A minimum optical phonon frequency of 518.14 cm⁻¹, within 6.00 cm⁻¹, is sought among 11 crystals of the CdI2 type. Candidates are calculated one after another with r2SCAN+rVV10 in VASP 6.6.1.

The table lists the candidates with their mean nearest-neighbour distance. The values come from earlier calculations.

| candidate | mean nearest-neighbour distance (Å) |
|---|---|
| SnS2 | 2.570 |
| PtO2 | 2.035 |
| SiTe2 | 2.716 |
| CdI2 | 3.000 |
| TaS2 | 2.469 |
| TiSe2 | 2.552 |
| ZrS2 | 2.566 |
| HfS2 | 2.537 |
| HfSe2 | 2.666 |
| TaSe2 | 2.596 |
| VS2 | 2.340 |

In crystals of the CdI2 type, the mean nearest-neighbour distance and the minimum optical phonon frequency mostly move in opposite directions, as earlier results show. Those with a larger mean nearest-neighbour distance thus tend to have a lower minimum optical phonon frequency. This guided the search. The first calculation, for SiTe2, gives 82.32 cm⁻¹. This is too low. A crystal with a smaller mean nearest-neighbour distance is next. This is VS2, with a mean nearest-neighbour distance of 2.340 Å. It gives 229.51 cm⁻¹. This lies below the target. A smaller mean nearest-neighbour distance is needed. PtO2 has 2.035 Å and gives 521.75 cm⁻¹. This crystal is therefore the one sought.